Finding a crystal with a given ionisation energy among films that contain scandium

The question was which of 12 films that contain scandium has an ionisation energy of 3.86 eV, within 0.10 eV. The ionisation energy was calculated with r2SCAN in the unnamed plane-wave code, for one candidate at a time. Structural relaxation had been carried out beforehand with PBEsol.

Listed below is the band gap of each candidate, taken from earlier calculations.

| candidate | crystal structure | film | band gap (eV) |
|---|---|---|---|
| Sc2Si2O7(110) | C2/m | 15.2 Å | 4.674 |
| ScGe2SbTe5(010) | Cm | 8.9 Å | 0.317 |
| ScNiSb(110) | half-Heusler | 19.2 Å | 0.192 |
| YScInN3(11-20) | P3m1 | 6.6 Å | 1.192 |
| ScAl2InN4(11-20) | P3m1 | 6.6 Å | 1.865 |
| ScP(11-20) | P6_3/mmc | 3.7 Å | 1.233 |
| ScZnAlO4(11-20) | R3m | 6.4 Å | 3.746 |
| Sc2GaInN4(010) | P2_1/m | 7.9 Å | 0.964 |
| ScZn2Te3H(11-20) | P-6m2 | 9.7 Å | 0.745 |
| ScZnInO4(11-20) | R3m | 6.8 Å | 2.356 |
| ScInO3(11-20) | R3c | 10.8 Å | 2.607 |
| Sc3InN4(11-20) | R-3m | 6.4 Å | 1.233 |

In the search, use was made of earlier results for films that contain scandium, which show that a higher ionisation energy is mostly found together with a larger band gap.

The first candidate taken was ScGe2SbTe5(010), and its ionisation energy came out as 4.74 eV. The result exceeded the target, and ScNiSb(110), whose band gap was 0.192 eV, was chosen for its smaller band gap. It gave 3.91 eV. The tolerance is met, so this is the crystal that was being looked for.